**Adjusting the share of Al replaced by Ga to obtain a chosen maximum zone-centre vibration frequency for AlBN2 (P3m1)**

At which share of Al replaced by Ga does the maximum zone-centre vibration frequency of AlBN2 (P3m1) come to 1030.95 cm⁻¹, within 2.00 cm⁻¹? This is determined here by calculations with PBEsol, carried out in VASP. Only the settings 0, 33.3, 66.7 and 100 % were available for the runs.

The first run, at 100 %, gives 1049.63 cm⁻¹.

The opening run sat at one end of the available settings, and the value it produced was too high. The remaining candidates all lie on one side, so 33.3 % comes next. Its result is 1029.63 cm⁻¹. The result lies within the tolerance, and the search is complete after two runs.